Calculations with PW91, run in VASP, are used here to find the strain along [0001] under uniaxial stress that brings the volume per atom of Al4NiRhRu2 (R-3m) to 13.06 Å³ within 0.01 Å³. Runs are possible at -3, -2, -1 and 0 %, and at no other settings.

At 0 %, the starting point, the result is 13.18 Å³. The result so far is too high, and physics points the way: stretching a crystal usually gives it more volume. Moving accordingly to -1 % gives 13.12 Å³. Drawing a straight line through the last two results points to roughly -2.0 %. The closest setting on offer, -2 %, yields 13.05 Å³. Close enough: the search is complete.